Screening crystals that contain hafnium for a chosen shear modulus

The task is to find which of 10 crystals that contain hafnium has a shear modulus of 58.4 GPa, within 5.0 GPa. The shear modulus is calculated for one candidate at a time, with PET-OMAD-S in UPET. The table shows the mean nearest-neighbour distance for each candidate. These values were obtained in earlier calculations.

| candidate | structure | mean nearest-neighbour distance (Å) |
|---|---|---|
| Hf2NbC2N | P3m1 | 2.239 |
| HfInAg2 | Heusler | 2.889 |
| ZrHf5 | P-6m2 | 2.914 |
| HfAg2MoO6 | R-3 | 2.018 |
| ZrHf3P3C | Amm2 | 2.440 |
| Hf6W6BiSb3 | R3 | 2.709 |
| HfTa2Nb2N5 | I4/mmm | 2.181 |
| HfN | WC type | 2.279 |
| Hf2NbCN2 | Imm2 | 2.220 |
| HfPt2 | I4/mmm | 2.767 |

For crystals that contain hafnium, earlier results link mean nearest-neighbour distance and shear modulus. A higher value of one mostly comes with a lower value of the other. The choice of candidates follows this. The search starts with ZrHf3P3C. The result is 87.7 GPa. The target is lower than this. A larger mean nearest-neighbour distance is needed. Hf6W6BiSb3, with 2.709 Å, yields 74.7 GPa. Too high a value calls for a larger mean nearest-neighbour distance. The next candidate is HfPt2, at 2.767 Å. The result is 57.9 GPa. The tolerance is met. The search ends after three runs.